## V3WO8 (Pmmm): finding the share of V replaced by Nb that gives the wanted lattice parameter b

We want the lattice parameter b of V3WO8 (Pmmm) to be 7.0194 Å, give or take 0.0200 Å. The setting we change is the share of V replaced by Nb. Each run is a PBE calculation in VASP. Pick from 0, 33.3, 66.7 and 100 %. Those are the only settings we can run.

Our first setting is 33.3 %. It gives 6.7011 Å. This is below the target. One point alone shows no direction, so we add a run at 0 %. It gives 6.5739 Å. The last change went the wrong way. So we switch sides and run at 66.7 %. The result is 6.9124 Å. A straight line through the last two points meets the target at roughly 88 %. So we try 100 % next. The result is 7.0294 Å. That is within the tolerance, so the search stops here.